## Picking out one of the crystals of space group P-43m that contain carbon by its bulk modulus

We search 14 crystals of space group P-43m that contain carbon for a bulk modulus of 101.6 GPa, within 4.0 GPa, calculating one candidate at a time with PBEsol in VASP. The table lists the mean nearest-neighbour distance of every candidate, taken from earlier calculations.

| candidate | mean nearest-neighbour distance (Å) |
|---|---|
| Ti3SiC4 | 1.9562 |
| Si4GeC3 | 1.9910 |
| Si3C5 | 1.7338 |
| W3SiC4 | 1.9334 |
| Si4Ge3C | 2.1429 |
| SnC7 | 1.7044 |
| SiSn3C4 | 2.0181 |
| TiSi3C4 | 1.9136 |
| Si5C3 | 1.9860 |
| Ge3C5 | 1.7670 |
| Ta3SiC4 | 1.9762 |
| Si3GeC4 | 1.9014 |
| SiGe3C4 | 1.9276 |
| Hf3TaC4 | 2.1046 |

Earlier results on crystals of space group P-43m that contain carbon point to a trend: where the mean nearest-neighbour distance is larger, the bulk modulus is mostly lower. This trend guides the choice.

1. For Si3C5, our first candidate, the bulk modulus is 249.6 GPa.
2. We need a lower value, so we choose Si4Ge3C, with a larger mean nearest-neighbour distance of 2.1429 Å. Its result is 99.8 GPa.

This is the crystal we are looking for, so the search stops here.